The aim was to find the biaxial strain in the (001) plane at which the density of In4SbAsP2 (P-4m2) reached 5.17 g/cm³, within 0.01 g/cm³. This was answered with PW91 calculations in GPAW. The set of settings was fixed in advance at -1.5, -0.75, 0, +0.75 and +1.5 %, so runs could be made at these values only.

The search began at 0 %, which gave 5.09 g/cm³. The next setting, -1.5 %, was chosen on the side indicated by the fact that stretching a crystal usually lowers its density, as the value so far was too low. It gave 5.17 g/cm³. The result fell within the tolerance, and no further runs were needed.